The minimum direct gap of crystals that contain tellurium and the search for a given value

Among 10 crystals that contain tellurium, I looked for one with a minimum direct gap of 0.909 eV, within 0.060 eV, calculating the minimum direct gap with PBEsol+D3(BJ) in GPAW for one candidate at a time. Before these calculations, the structures were relaxed with PBE. The mean atomic mass is already known for every candidate and is listed below:

| candidate | structure | mean atomic mass (u) |
|---|---|---|
| Cd3Pb3Te4Se2 | P3m1 | 135.6 |
| MgZnCd2Te4 | Cm | 103.1 |
| RbSrLaTeO6 | F-43m | 53.6 |
| ZnCdTe2 | R3m | 108.2 |
| Cd3TeSeS | Imm2 | 96.0 |
| Zn4TeSe2S | Pm | 72.4 |
| Mg2Zn2TeSe3 | Cm | 68.0 |
| Mg3Cd3Te5Se | P3m1 | 93.9 |
| Mg4Te3S | P-4m2 | 64.0 |
| Mg2Cd2TeSe3 | Cm | 79.7 |

To choose the next candidate, I relied on earlier results for crystals that contain tellurium: those with a higher mean atomic mass mostly show a smaller minimum direct gap.

Starting with ZnCdTe2, I obtained a minimum direct gap of 0.533 eV. The result being too low, the next candidate was Cd3TeSeS, which has a lower mean atomic mass (96.0 u). It gave 0.362 eV. With Cd3TeSeS the result moved the wrong way, contrary to expectation from the mean atomic mass. Other factors evidently play a part, and I carried on with the search. As the value was too low, I moved to Mg2Cd2TeSe3, whose mean atomic mass of 79.7 u is lower. It gave 0.923 eV. This is the crystal I was looking for, so the search ends here.